Searching crystals that contain gallium for a target mean nearest-neighbour distance

The task: find one of 13 crystals that contain gallium whose mean nearest-neighbour distance is 2.67 Å, within 0.03 Å. We calculate candidates one by one with r2SCAN+rVV10 in the unnamed plane-wave code.

We already know the mean atomic mass for each candidate:

\begin{tabular}{lr}
\hline
candidate & mean atomic mass (u) \\
\hline
GaB2N3 (Fmm2) & 22 \\
GaSe (P6\_3mc) & 74 \\
Ga2CCl2 (P-3m1) & 44 \\
TaGaO4 (P2/c) & 52 \\
ScGaO3 (Cm) & 33 \\
Ga2GeSb2Se7 (P3m1) & 84 \\
AgGaS2 (P3m1) & 60 \\
GaPd5P (P4/mmm) & 90 \\
GaCu6Sn (P-6m2) & 71 \\
LiGaS2 (I-42d) & 35 \\
GaB2SbAs2 (P3m1) & 60 \\
GaIn3N4 (P3m1) & 59 \\
BaSr5GaBiO2 (P4/mmm) & 89 \\
\hline
\end{tabular}

Earlier data on crystals that contain gallium show a trend. Those with a higher mean atomic mass mostly also have a larger mean nearest-neighbour distance. We let this trend guide the search. The first candidate is LiGaS2. Its mean nearest-neighbour distance comes out as 2.31 Å. We need a higher value, so we move to a higher mean atomic mass. AgGaS2 has 60 u and gives 2.43 Å. The value falls short. We choose GaSe, whose mean atomic mass of 74 u is higher. The calculation yields 2.44 Å. Too low. BaSr5GaBiO2 has a higher mean atomic mass, 89 u. Its result is 2.77 Å. The linear estimate gives a mean atomic mass of about 84 u. Of the crystals left, Ga2GeSb2Se7 lies nearest, at 84 u. We get 2.68 Å. This is within the tolerance of the target, and the search stops after five runs.